The question is which of 9 films that contain cobalt has a density of states near the Fermi level of 1.557 states/eV per atom, within 0.020 states/eV per atom. Candidates were calculated one after another with PBEsol using VASP.

Values of the mean nearest-neighbour distance, obtained in earlier calculations, are available for all candidates and are listed below.

```
candidate       crystal structure                     film  mean nearest-neighbour distance (Å)
Co2Ag(110)                 I4/mmm                    9.4 Å                               2.4011
FeCo2(0001)                     –  12 Å, Co at the surface                               2.4528
Ta2Co9Mo(0001)               R-3m                    6.1 Å                               2.4612
CdCoNiGe(110)                P4mm                    6.0 Å                               2.4437
FeCo3Si4(001)                   –   9 Å, Fe at the surface                               2.2873
CoB(010)                        –   11 Å, B at the surface                               1.9486
CoNiCu(11-20)                P3m1                    6.2 Å                               2.3672
CdCoIrSi(110)                P4mm                    4.0 Å                               2.4005
CoCu(100)                  P4/nmm                    5.4 Å                               2.3886
```

In the search, use was made of the tendency, seen in earlier results for films that contain cobalt, of a larger mean nearest-neighbour distance to go mostly with a higher density of states near the Fermi level.

First, CoB(010) was calculated, yielding a density of states near the Fermi level of 0.527 states/eV per atom. This result is too low, so a candidate with a larger mean nearest-neighbour distance was taken next: FeCo2(0001), with a mean nearest-neighbour distance of 2.4528 Å. It gave 1.291 states/eV per atom. A crystal with a larger mean nearest-neighbour distance was needed after this low value, and Ta2Co9Mo(0001), at 2.4612 Å, was calculated, giving 1.559 states/eV per atom. The result matches the target of 1.557 states/eV per atom, and the search among the crystals was ended.